Effective electron mass screening of crystals that contain bismuth against a target value

The aim is to find which of 10 crystals that contain bismuth has an effective electron mass of 0.260 mₑ, to within 0.010 mₑ. The effective electron mass is calculated for one candidate at a time with r2SCAN+D3(BJ) in the unnamed code. The candidates and their band gap, as obtained in earlier calculations, are tabulated below.

```
candidate          band gap (eV)
Al2Bi2Te3S3 (Pm)            0.68
Bi3SbTe6 (Cm)               0.59
BaBiAsO6 (P312)             2.26
LaAl2BiO6 (P-3m1)           2.62
BiSb3Te2Se4 (Cm)            0.50
BiSBr (Pnma)                2.31
Bi4Sb2Te9 (C2/m)            0.60
Bi2Sb2Te5Se (Pm)            0.40
BiSb3Se4S2 (Pm)             0.39
BiSeBr (Pnma)               1.91
```

Earlier results for crystals that contain bismuth show that those with a larger band gap mostly have a larger effective electron mass, and this guides the choice of candidates.

The first candidate is BiSb3Se4S2, whose effective electron mass comes out at 0.154 mₑ. Since the result is below the target, Al2Bi2Te3S3 is chosen next for its larger band gap of 0.68 eV. Its result is 0.258 mₑ. The result is within tolerance of the target, which identifies this as the crystal sought.